**TaNbO5 (C2/m): the pressure required for a prescribed lattice parameter c**

We sought the pressure at which the lattice parameter c of TaNbO5 (C2/m) reaches 6.823 Å, within 0.005 Å, using CHGNet 0.3.0 calculations in the chgnet package. Runs can be carried out only at 0, 1.5, 3 and 6 GPa, with no intermediate settings.

We began at 0 GPa, which yields 6.862 Å. With the current value too high, the choice of the next setting follows from the fact that pressure usually shortens the lattice parameters. Accordingly, 3 GPa is calculated next and yields 6.813 Å.

Because the target lies between the values found at 0 GPa and 3 GPa, a run at 1.5 GPa, between these settings, followed and gave 6.837 Å. The search ends without a setting inside the tolerance. The neighbouring settings 1.5 GPa and 3 GPa give results on either side of 6.823 Å, and of these, 3 GPa is the closer, with 6.813 Å. Linear interpolation between the two gives about 2.4 GPa for the target.